**Searching crystals of three elements for a target effective electron mass**

We seek, among 13 crystals of three elements, a crystal whose effective electron mass equals 0.300 mₑ to within 0.070 mₑ. Each candidate is computed in turn with r2SCAN in the unnamed plane-wave code.

Earlier calculations give the minimum direct gap of each candidate, as listed below.

| candidate | structure | minimum direct gap (eV) |
|---|---|---|
| HfSiO4 | P-3m1 | 4.36 |
| SrTiO3 | P6_3/mmc | 2.24 |
| ThTi2O6 | C2/c | 3.80 |
| Sc2Si2O7 | C2/m | 5.13 |
| Sr2NF | Fd-3m | 1.76 |
| CsMgBi | P4/nmm | 1.07 |
| GaCuS2 | R-3m | 1.59 |
| ZnBeTe2 | Pmc2_1 | 2.33 |
| NbGaBr6 | R-3 | 0.93 |
| RbSbF6 | R-3 | 6.28 |
| CaSO4 | F-43m | 5.72 |
| SrCa2O3 | Immm | 3.38 |
| YTaO4 | P2/c | 4.98 |

The choice of candidates relies on a trend from earlier results for crystals of three elements: a larger minimum direct gap mostly goes with a larger effective electron mass.

The first candidate, Sr2NF, gives an effective electron mass of 0.393 mₑ. A smaller minimum direct gap is needed, and CsMgBi (1.07 eV) is calculated next, returning 0.117 mₑ. The linear estimate for minimum direct gap is about 1.53 eV. Of the remaining candidates, GaCuS2 (1.59 eV) is nearest and returns 0.309 mₑ. The result matches the target of 0.300 mₑ, so this crystal is the one sought.